### Search among crystals of three elements for a given band gap

Among 12 crystals of three elements, we look for one with a band gap of 2.173 eV, to within 0.090 eV. Candidates are calculated one after another with PBE+rVV10L in VASP.

From earlier calculations, the formation energy of every candidate is known. The values are:

```
candidate         formation energy (eV/atom)
HfSnO4 (P-4m2)                       -2.6233
IrTeO (P3m1)                         -0.0160
TaNbN2 (Pmm2)                        -1.2213
PtSnS4 (P3m1)                        -0.4439
TiTeO (P3m1)                         -1.7119
Ti2N2O (Cmc2_1)                      -1.8645
CdPbI4 (R-3m)                        -0.8410
Zr3GeO8 (C2/m)                       -2.9844
PtSnSe4 (P3m1)                       -0.3616
Sn2SeS (P2_1/m)                      -0.5098
Ge4SnPb3 (P-43m)                      0.2291
Li4TiS4 (I-42m)                      -1.3655
```

In earlier results for crystals of three elements, the formation energy and the band gap mostly move in opposite directions: a higher formation energy, a smaller band gap. This trend guides the search among the candidates.

We start with HfSnO4. The result is 1.781 eV. Too low, so a lower formation energy is chosen: Zr3GeO8, at -2.9844 eV/atom. Result: 2.171 eV. The tolerance is met, and the search ends with this crystal.